Let's find the strain along [0001] under uniaxial stress at which the mean nearest-neighbour distance of TiTa2C3 (P-3m1) hits 2.2049 Å, within 0.0010 Å. We use VASP with PBEsol for each run. The settings we can run are -3, -1.5, 0, +1.5 and +3 %, and those are the only ones available to us.

First we try 0 %. The result is 2.1932 Å.

The value so far is too low. We know that stretching a crystal usually moves its atoms apart, so the next setting should be on the side this points to. That is +3 %, and it gives 2.2052 Å. That is within the tolerance, and the search stops after two runs.